Using PBE+U in VASP, we calculate the formation energy of 13 crystals that contain silicon one after another until one reaches −0.52 eV/atom within 0.10 eV/atom.

The table below lists the volume per atom of each candidate from earlier calculations.

| candidate | structure | volume per atom (Å³) |
|---|---|---|
| CrAg2SiO5 | P4/nmm | 12.72 |
| Ca3CoSi2O8 | C2/c | 12.21 |
| EuPdSi3 | Cmmm | 19.40 |
| BaFeSiO4 | Pnma | 15.09 |
| GdNiSi3 | P2/m | 16.67 |
| Ca3Co2Si4O14 | Cm | 13.83 |
| EuCu8Si4 | I4/m | 15.46 |
| TlFeSiO4 | P2_13 | 18.18 |
| Eu4SiGeS8 | Pmc2_1 | 25.07 |
| Na3Gd3WSi4 | P3m1 | 23.23 |
| Eu6Mg23Si | Fm-3m | 27.19 |
| EuZn3Si3 | P6_3/mmc | 21.05 |
| Gd4Ga2Pd4Si | C2/c | 20.67 |

In earlier results for crystals that contain silicon, the formation energy is mostly higher where the volume per atom is larger. This guides which candidate we examine next. We start with GdNiSi3, whose formation energy comes out at −0.67 eV/atom. To bring the value up, we select EuPdSi3, whose volume per atom of 19.40 Å³ is larger, and obtain −0.47 eV/atom. This crystal meets the requirement, and no further candidates need checking.